Which of 11 sheets that contain niobium has a work function of 4.35 eV, within 0.07 eV? The work function is calculated for one candidate at a time, with LDA in VASP 6.6.1. The table below gives the mean nearest-neighbour distance for each candidate. The values come from earlier calculations.

```
candidate  mean nearest-neighbour distance (Å)
NbSnSe4                                   2.60
NbVS4                                     2.35
NbTe2                                     2.77
NbWTe4                                    2.72
Nb2SeS3                                   2.47
Nb3Br8                                    2.59
NbVTe4                                    2.69
Nb3I8                                     2.78
NbWS4                                     2.40
NbVSe4                                    2.48
NbVO4                                     1.93
```

Earlier results for sheets that contain niobium show that a larger mean nearest-neighbour distance mostly goes with a smaller work function. We use this to choose. The first candidate is NbTe2. Its work function comes out as 5.25 eV. This is too high, so we need a larger mean nearest-neighbour distance. Nb3I8 has 2.78 Å. Its result is 4.40 eV. This crystal fits. The search stops here.